**Screening crystals that contain technetium by density**

We look for a crystal with a density of 4.9 g/cm³, give or take 0.3 g/cm³, among 10 crystals that contain technetium. Each candidate is calculated in turn with r2SCAN in VASP 6.6.1. We start from the known mean atomic mass of each candidate, listed here.

| candidate | structure | mean atomic mass (u) |
|---|---|---|
| KTcO4 | I4_1/a | 33 |
| AlTc2 | I4/mmm | 74 |
| NiTc3 | Cu3Au type | 87 |
| TiTc | CsCl type | 72 |
| TcN | NiAs type | 56 |
| AgTcO4 | I4_1/a | 45 |
| NiTc | P4/mmm | 78 |
| TcW3 | Pm-3n | 162 |
| KTcSe4 | I4_1/a | 75 |
| KTcS4 | I4_1/a | 44 |

In crystals that contain technetium, as earlier results show, the density is mostly higher when the mean atomic mass is higher. This served as our guide in the search.

1. Our first candidate, NiTc, gives a density of 10.6 g/cm³.
2. Too high, so we move to a lower mean atomic mass. The candidate KTcS4 has 44 u and gives 2.5 g/cm³.
3. The next candidate is chosen with a straight line through the last two results, which meets the target at a mean atomic mass of about 54 u. This is closest to TcN (56 u), which gives 9.7 g/cm³.
4. A straight-line estimate through the latest two results gives a mean atomic mass of about 48 u. Of the candidates not yet calculated, AgTcO4 lies nearest, at 45 u, and yields 5.5 g/cm³.

The search is stopped at this point. Taken together, the results and the search rule place the mean atomic mass of the wanted crystal between 44 u and 45 u, with 4.9 g/cm³ as the aim. No untried candidate has a mean atomic mass inside that interval. The nearest value we obtained was 5.5 g/cm³, for AgTcO4.